The question was which of 10 crystals that contain zinc has a formation energy of -1.584 eV/atom, within 0.070 eV/atom. The formation energy had to be calculated with WC in SIESTA for one candidate at a time. The table below lists the mean nearest-neighbour distance of each candidate, as known from earlier calculations.

```
candidate  structure  mean nearest-neighbour distance (Å)
ZnSnSb2        I-42d                                2.703
ZnCu       CsCl type                                2.515
Mn3Zn4Ag        Cmmm                                2.612
Mn3Zn4Au        Cmmm                                2.621
Ca2Zn2SO3       Pmm2                                2.208
ZnCdSn2O6         R3                                2.079
Zn3CdSe4       P-43m                                2.496
ZnS        NiAs type                                2.541
MgZnCd2O4         Pm                                2.033
CaZnS2          Pmmn                                2.574
```

To choose the next candidate, I relied on earlier results for crystals that contain zinc: those with a larger mean nearest-neighbour distance mostly show a higher formation energy.

The first calculation, for CaZnS2, gave -1.402 eV/atom. The result being too high, the next candidate was ZnCu, which has a smaller mean nearest-neighbour distance (2.515 Å). It gave -0.114 eV/atom. The value for ZnCu departed from the target rather than approaching it. The mean nearest-neighbour distance therefore cannot be all that matters, but the search continued. As the value was too high, I moved to ZnCdSn2O6, whose mean nearest-neighbour distance of 2.079 Å is smaller. It gave -1.625 eV/atom. That result identifies the crystal I was looking for, and no further candidates were examined.